Adjusting biaxial strain in the (100) plane to reach a target density for Si5Sn (C2/m)

Using LDA in VASP, I search for the biaxial strain in the (100) plane that gives Si5Sn (C2/m) a density of 3.41 g/cm³, with a tolerance of 0.01 g/cm³. Calculations can be run at -3, -1.5, 0, +1.5 and +3 %, but not at values in between or beyond these.

Starting at 0 %, I get 3.29 g/cm³.

The value so far is too low. Since stretching a crystal usually lowers its density, I moved to -1.5 %, which gave 3.36 g/cm³.

The straight line through the last two results crosses the target at about -2.6 %. At the nearest setting, -3 %, I get 3.42 g/cm³.

With that, the target is met and no further runs are needed.